The task is to pick from 12 crystals of three elements the one whose Young's modulus is 29.8 GPa, to within 7.0 GPa. Each candidate in turn is calculated with CHGNet 0.3.0, using the chgnet package. The volume per atom of every candidate is known from earlier calculations. The table lists them.

| candidate | structure | volume per atom (Å³) |
|---|---|---|
| ZnAl2O4 | spinel | 9.8 |
| Pb4TeSe3 | Pm-3m | 31.3 |
| MgBe2N2 | P-3m1 | 7.7 |
| VCoO4 | Cmmm | 9.7 |
| CrWO6 | Fm-3m | 13.2 |
| Rb2SnF6 | P-3m1 | 18.5 |
| BaCd2P2 | P-3m1 | 26.4 |
| MnGaCo2 | Heusler | 11.7 |
| TiCuO2 | R-3m | 11.6 |
| WSn3O8 | P2 | 13.2 |
| Cs2SnF6 | P-3m1 | 21.1 |
| K2SnF6 | P-3m1 | 16.8 |

In crystals of three elements, a larger volume per atom tends to come with a lower Young's modulus. Earlier results show this, and it steers the next pick.

Starting with Pb4TeSe3, we obtain 9.7 GPa. Since the value is too low, the next candidate has a smaller volume per atom. That is BaCd2P2, with 26.4 Å³. Its result is 27.8 GPa. The target was 29.8 GPa, and this crystal meets it. We stop after two runs.